In this example, the question is which of 12 crystals that contain niobium has a density of states near the Fermi level of 0.43 states/eV per atom, within 0.02 states/eV per atom. We calculate the density of states near the Fermi level for one candidate at a time, using PBE in GPAW.

The table below collects the mean nearest-neighbour distance for all candidates, known from earlier calculations.

```
candidate   structure  mean nearest-neighbour distance (Å)
NbMnAs2         P-3m1                                 2.53
TiNbAl2          Pmmm                                 2.82
Nb3Sn      Cu3Au type                                 2.98
NbW3C4           Imm2                                 2.20
NbMo             R-3m                                 2.74
Ti2NbVSi4        Pmm2                                 2.57
NbWC2            R-3m                                 2.20
NbRe             Cmmm                                 2.76
TiNbSiC        P4/mmm                                 2.37
ScNbVMo            Pm                                 2.71
ZrNbMn           Imma                                 2.71
NbIn7           Im-3m                                 3.16
```

Earlier results for crystals that contain niobium show that those with a larger mean nearest-neighbour distance mostly have a higher density of states near the Fermi level. We can use this to guide the choice.

We begin with NbMo. Its calculated density of states near the Fermi level is 0.91 states/eV per atom. Because the result is too high, we choose NbW3C4, whose mean nearest-neighbour distance of 2.20 Å is smaller. Its result is 0.39 states/eV per atom. Because the result is too low, we choose NbMnAs2, whose mean nearest-neighbour distance of 2.53 Å is larger. Its result is 0.76 states/eV per atom. The value lies above the target. A crystal with a smaller mean nearest-neighbour distance is therefore next: TiNbSiC, whose mean nearest-neighbour distance is 2.37 Å. It gives 0.45 states/eV per atom. This is the crystal we were looking for, so the search is finished.